## Finding the biaxial strain in the (010) plane that gives Co3Pd (Imm2) a target volume per atom

The question addressed here is what biaxial strain in the (010) plane gives Co3Pd (Imm2) a volume per atom of 11.6 Å³, to within 0.1 Å³. Each step is a calculation with PET-OMat-S, carried out in UPET. The available settings are limited to -3.6, -2.4, -1.2 and 0 %.

Starting at 0 %, the value obtained is 12.1 Å³. The current value is too high, and stretching a crystal usually gives it more volume. The search therefore continued with −1.2 %, which produced 11.9 Å³. Still short of the target, though heading the right way. Continuing to −2.4 % gives 11.6 Å³. This is within the tolerance of the target, so the search ends here.

Each run mentioned above appears in the table that follows, listed in the order in which it was carried out.

| strain (%) | volume per atom (Å³) |
|---|---|
| 0 | 12.1 |
| −1.2 | 11.9 |
| −2.4 | 11.6 |